We look for the strain along [11-20] under uniaxial stress at which In2Se3 (P6_1) has a volume per atom of 28.594 Å³, within 0.030 Å³. The runs use PBEsol in VASP. The available settings are -2.4, -1.2, 0, +1.2 and +2.4 %. No other settings can be run.

First run: 0 %, giving 28.709 Å³.

The value so far is too high. Since stretching a crystal usually gives it more volume, the next setting is -2.4 %. It gives 28.473 Å³.

A linear estimate from the last two runs points to about -1.2 %. We run the nearest setting, -1.2 %, and get 28.579 Å³.

This lies within the tolerance of the target. The search took three runs.